At what biaxial strain in the (0001) plane does the mean nearest-neighbour distance of SiGe (P-6m2) reach 2.415 Å, to within 0.002 Å? We answer this with calculations using PBE in VASP. The runs are restricted to 0, +1.2, +2.4 and +3.6 %, and no other settings can be used.

The first calculation is made at 0 % and gives 2.402 Å. The value so far is too low. Since stretching a crystal usually moves its atoms apart, the next setting should be +2.4 %, which gives 2.427 Å. From a straight line through the two most recent points, the target lies near +1.2 %. At +1.2 %, the nearest available setting, the result is 2.414 Å. This is within the tolerance, so the search stops here.